The elastic constant C44 of crystals that contain silver: locating a match

We search among 10 crystals that contain silver for one with an elastic constant C44 of 34 GPa within 1 GPa, computing one candidate after the other with PBEsol in the unnamed code.

Earlier calculations supply the formation energy for all candidates. We list them in the table below.

| candidate | structure | formation energy (eV/atom) |
|---|---|---|
| BeAg2SnS4 | I-4 | -0.46 |
| InAgSe2 | P3m1 | -0.30 |
| In2CuAg | P-3m1 | 0.03 |
| TiZnCuAgS4 | I-4 | -0.72 |
| Cu2AgIr | P3m1 | 0.18 |
| Y4CdAgHg2 | R-3m | -0.49 |
| LiAgB2Te4 | I-4 | 0.00 |
| CdAg2SiS4 | I-42m | -0.47 |
| Li4InAg2Bi | R3m | -0.34 |
| Ag2HgSnSe4 | I-42m | -0.21 |

For crystals that contain silver, earlier results link a higher formation energy mostly to a higher elastic constant C44. We pick candidates with this in mind.

Li4InAg2Bi comes first. Its elastic constant C44 is 19 GPa. We need a higher formation energy and take In2CuAg, with 0.03 eV/atom. It returns 34 GPa. The result satisfies the target 34 GPa, so the search ends here. It takes two runs.